The goal is the biaxial strain in the (0001) plane that brings the in-plane stress of Co (hcp) to -7.5 GPa, with a tolerance of 1.0 GPa. The runs use PBEsol in Quantum ESPRESSO. The available runs cover -1.6, -0.8, +0.8 and +1.6 % and no other settings.

Starting at +1.6 %, the calculation gives 7.8 GPa. The value so far is too high. Since more stretching needs more tensile stress, the search moves to +0.8 %, which gives 4.1 GPa. A straight line through the last two runs reaches the target at about -1.71 %. The nearest available setting is -1.6 %, which gives -9.6 GPa. The next run goes to -0.8 %, inside the interval from -1.6 % to +0.8 % that contains the target. It returns -4.4 GPa. Both neighbouring settings, -1.6 % and -0.8 %, miss the tolerance, although their results lie on either side of the target of -7.5 GPa. Of the two, -1.6 % is closer, with -9.6 GPa. A linear estimate puts the target at about -1.28 %.